I was looking for one among 11 crystals of space group P2_1/m that contain germanium with a bulk modulus of 127.3 GPa, to within 3.0 GPa. Each candidate was calculated in turn in SevenNet using SevenNet-l3i5. For each candidate, the formation energy from earlier calculations is shown in the table.

| candidate | formation energy (eV/atom) |
|---|---|
| GeSn2N4 | 0.174 |
| CoNiSiGe | -0.394 |
| NiPtSiGe | -0.513 |
| ZrGeO4 | -2.384 |
| SiGeSnN4 | -0.251 |
| Li2TaNbGe2O10 | -2.251 |
| Hf2GeN4 | -1.027 |
| Ge2SnN4 | 0.054 |
| Ni2SiGe | -0.413 |
| HfTiGe2 | -0.631 |
| Pt2SiGe | -0.598 |

For crystals of space group P2_1/m that contain germanium, a higher formation energy had mostly gone with a higher bulk modulus in earlier results. I chose candidates with that in mind. The first candidate was ZrGeO4, and its bulk modulus came out as 89.3 GPa. Since the value was too low, I went for Hf2GeN4, with a higher formation energy of -1.027 eV/atom. It came out at 124.8 GPa. That matched the target of 127.3 GPa within the tolerance, which made this crystal the answer.